# Finding the pressure that gives HfRuPb2O6 (P4/mmm) a chosen maximum atomic spin moment

The aim is to find the pressure for which HfRuPb2O6 (P4/mmm) has a maximum atomic spin moment of 0.85 μB, with a tolerance of 0.01 μB. Each run is a calculation with PBE in the unnamed code. Results can be looked up for the settings 0, 3, 6 and 9 GPa, but not for any intermediate setting.

We start at 0 GPa, which gives 1.06 μB.
With the first run at the edge of the range and its value too high, there is just one direction left. We continue with 3 GPa and obtain 0.92 μB.
The step helped but did not reach the target, so we continue in the same direction to 6 GPa. The result is 0.85 μB.
Since this is within the tolerance, the search is complete.